### Screening of crystals that contain lanthanum for a target longitudinal speed of sound

Question: which of 8 crystals that contain lanthanum has a longitudinal speed of sound of 4.5 km/s, within 0.1 km/s? The longitudinal speed of sound is calculated with PBEsol in Quantum ESPRESSO 7.5, one candidate at a time. Earlier calculations give the following values of the volume per atom for the candidates.

| candidate | volume per atom (Å³) |
|---|---|
| LaAl3Pd2 (P6/mmm) | 18.2 |
| La6AlInN2 (Fm-3m) | 25.6 |
| La2S3 (P-3m1) | 25.6 |
| K3LaY2Te6 (C2/m) | 35.3 |
| SrLa3 (Cu3Au type) | 37.3 |
| LaOF (R-3m) | 15.6 |
| LaAlGe (I4_1md) | 22.8 |
| LaYRu4Si4 (Cmmm) | 16.8 |

In earlier results for crystals that contain lanthanum, volume per atom and longitudinal speed of sound mostly move in opposite directions, with a larger volume per atom corresponding to a lower longitudinal speed of sound. Candidates are chosen accordingly.

The search begins with LaOF, for which the calculated longitudinal speed of sound is 5.6 km/s. Too high. Moving to a larger volume per atom, LaAlGe (22.8 Å³) is calculated next and gives 5.1 km/s. Above target, so the next choice is La6AlInN2, with a larger volume per atom of 25.6 Å³. It yields 4.5 km/s. With a deviation from 4.5 km/s inside the tolerance, this crystal is the one sought.